This part of the work searches over biaxial strain in the (10-10) plane for InCuSe2 (R3m) until its mean nearest-neighbour distance matches 2.4957 Å to within 0.0010 Å, using PBE calculations in CP2K. Runs are only possible at -2.25, -1.5, -0.75 and 0 %.

First up is the run at -0.75 %, which gives 2.5022 Å.

So far the result is too high. Since stretching a crystal usually moves its atoms apart, we moved to -2.25 % next, and that gave 2.4882 Å.

Drawing a straight line through the last two results puts the target near -1.45 %. We ran the closest available setting, -1.5 %, and got 2.4958 Å.

That result falls inside the tolerance, which completes the search.

The runs above are summed up in the table that follows, in the order we ran them.

```
strain (%)	mean nearest-neighbour distance (Å)
-0.75	2.5022
-2.25	2.4882
-1.5	2.4958
```